The goal is a crystal with a mean nearest-neighbour distance of 2.8400 Å. A deviation of up to 0.0300 Å is accepted. There are 11 crystals that contain copper to choose from. We calculate them one by one with MACE-MPA-0 in MACE. The table below gives the known mean atomic mass of each candidate.

```
candidate	structure	mean atomic mass (u)
ZrCu	R-3m	77
BaSrCuO3	Pmmn	56
GaCuAsCl	Cc	61
TiCu2AgMo	I4mm	76
Sr2CuTeO6	I4/m	46
YCu	CsCl type	76
ZnCuO2	P-6m2	40
Mg2CuHg3O6	C2/m	67
CuPS2	R3m	40
CuS	zinc blende	48
CoCu	Amm2	61
```

Earlier results for crystals that contain copper show that those with a higher mean atomic mass mostly have a larger mean nearest-neighbour distance. This guides the choice of candidate. The search begins with BaSrCuO3, which gives a mean nearest-neighbour distance of 2.1861 Å. Since the result is too low, ZrCu comes next. Its mean atomic mass of 77 u is higher. The calculation gives 2.8233 Å. This meets the target of 2.8400 Å, so the search ends here.